# Selecting among crystals of two elements by minimum direct gap

The search looks among 12 crystals of two elements for one with a minimum direct gap of 3.626 eV, within 0.100 eV. Candidates are calculated one by one with PBE in Elk. Structures used here come from an earlier relaxation with rVV10.

The mean atomic mass is already known for each candidate:

| candidate | mean atomic mass (u) |
|---|---|
| AlN (P-6m2) | 20.49 |
| GaN (P-6m2) | 41.87 |
| MoTe2 (P6_3/mmc) | 117.05 |
| BN (P-6m2) | 12.41 |
| BN (P6_3/mmc) | 12.41 |
| GaN (P6_3/mmc) | 41.87 |
| WTe2 (R3m) | 146.35 |
| MoSe2 (P6_3/mmc) | 84.63 |
| MoS2 (P6_3/mmc) | 53.36 |
| BN (Fmm2) | 12.41 |
| AlN (P6_3/mmc) | 20.49 |
| MoTe2 (R3m) | 117.05 |

For crystals of two elements, earlier results link the mean atomic mass to the minimum direct gap: where the mean atomic mass is higher, the minimum direct gap is mostly smaller. The choice of candidates follows this. GaN (P6_3/mmc) comes first and gives a minimum direct gap of 1.563 eV. The target lies above this value, so BN (P6_3/mmc), at a lower mean atomic mass of 12.41 u, is calculated next: 3.591 eV. The crystal matches the target of 3.626 eV. The search ends after two runs.